The question for this part of the work was at what pressure the mean nearest-neighbour distance of Pt3Sn (Cu3Au type) comes to 2.803 Å, within 0.002 Å. We answered it with PBEsol calculations in the unnamed code. Only the settings 0, 2, 4 and 8 GPa were available for runs, and no values between them have been computed.

The first run, at 4 GPa, gave 2.817 Å.

The value obtained so far was too high, and since pressure usually brings the atoms closer together, the search moved to 8 GPa, which gave 2.803 Å.

This lies within the tolerance, so the search ended here after two runs.